### Which of the crystals that contain oxygen has the desired maximum instantaneous d-shell moment?

Calculations with PBEsol+DMFT in w2dynamics 1.1.5 on the bands of Quantum ESPRESSO 7.5 are used to identify which of 12 crystals that contain oxygen reaches a maximum instantaneous d-shell moment of 1.21 μB, within 0.08 μB. The candidates are treated one at a time. The geometries were not optimised in these calculations but taken from an earlier relaxation with r2SCAN. DMFT describes the paramagnet at 600 K. The table below lists the candidates together with their maximum lasting d-shell moment, as obtained in earlier calculations.

```
candidate                  max. lasting moment of a d shell (μB)
Co2CuPtO4 (P2/m)                                           0.221
Sr2Ti2O5 (P4/mmm)                                          0.185
Sr4TiRuO8 (Cmmm)                                           1.653
Sr2CaRuO6 (I4/m)                                           1.439
RuGeO4 (Cmmm)                                              1.700
BaTiO3 (P2_1/m)                                            0.034
Ti4O (Pm-3m)                                               0.199
Mn4C3O (R-3m)                                              2.904
GaMoO4 (Cmmm)                                              0.219
MnBiO3 (R3m)                                               3.873
LaCuO3 (cubic perovskite)                                  0.094
ZrHf2TiO2 (C2/m)                                           0.071
```

Among crystals that contain oxygen, previous calculations indicate that a larger maximum lasting d-shell moment usually goes with a larger maximum instantaneous d-shell moment. This trend informs which candidate to examine next.

For Sr2CaRuO6, the first crystal examined, the result is 2.10 μB.

The result exceeds the target, and the search turns to a smaller maximum lasting d-shell moment. The choice is Sr2Ti2O5, at 0.185 μB, which yields 1.31 μB.

Since the value is too high, the next candidate should have a smaller maximum lasting d-shell moment. BaTiO3, with 0.034 μB, gives 1.21 μB.

This is the crystal the search was meant to find, and it took three runs to reach it.